This search uses PBE in Quantum ESPRESSO to find the pressure at which Cs2BaPbCl6 (P4/mmm) reaches a lattice parameter c of 11.45 Å within 0.04 Å. The calculations can only be run at the following settings: 0, 2, 4 and 6 GPa.

Our first calculation is at 4 GPa. The result is 11.20 Å. The result so far is too low. Since pressure usually shortens the lattice parameters, the next setting should lie on the side that corrects this, so we ran 0 GPa, which gave 11.78 Å.

The last two runs define a straight line, and it meets the target at about 2.3 GPa. Since 2 GPa is the nearest setting we can use, we run there and find 11.44 Å. The value is within the tolerance, which completes the search after three runs.